# Locating the biaxial strain in the (111) plane at which NaF (rock salt) reaches a target band gap

Search over biaxial strain in the (111) plane for NaF (rock salt). Goal: band gap 6.18 eV ± 0.01 eV. Each run uses PBE in Quantum ESPRESSO 7.5. Runs are available only at -0.75, 0, +0.75 and +1.5 %.

At 0 % the result is 6.14 eV. Since the value is too low and a single run gives no direction, the next run is at +1.5 %. Result: 5.99 eV. From a straight line through the two latest results, the target is expected near −0.40 %. At −0.75 %, the nearest setting available, the result is 6.18 eV. This meets the target of 6.18 eV within tolerance, so no further runs are needed.